Screening crystals that contain rubidium by density

We searched 14 crystals that contain rubidium for a density of 5.395 g/cm³ within 0.200 g/cm³, running PBE in VASP 6.6.1 on one candidate at a time.

Each candidate's mean atomic mass, known beforehand, is listed here.

```
candidate     structure  mean atomic mass (u)
Rb3Pt        Cu3Au type                   113
RbGe2Sb3         P6/mmm                    99
RbBr          NiAs type                    83
Rb2Ge               R3m                    81
RbCl          CsCl type                    60
RbMg3Zn           Pm-3m                    45
Rb2Hg      antifluorite                   124
RbAg3            I4/mmm                   102
RbGe2          I4_1/amd                    77
Rb2N              F-43m                    62
RbW2              P-3m1                   151
RbY2             P6/mmm                    88
Rb2V              Pn-3m                    74
RbZr2Si3         P6/mmm                    59
```

Earlier results for crystals that contain rubidium showed that those with a higher mean atomic mass mostly had a higher density, and this guided the choice.

We started with RbAg3, which gave 6.764 g/cm³.

The value exceeded the target, so we moved to a lower mean atomic mass and took RbBr (83 u), which gave 3.167 g/cm³.

Following a straight line through the last two points to a mean atomic mass of about 95 u, we chose RbGe2Sb3 (99 u). The result was 5.371 g/cm³.

This was the crystal the search had been looking for, found after three runs.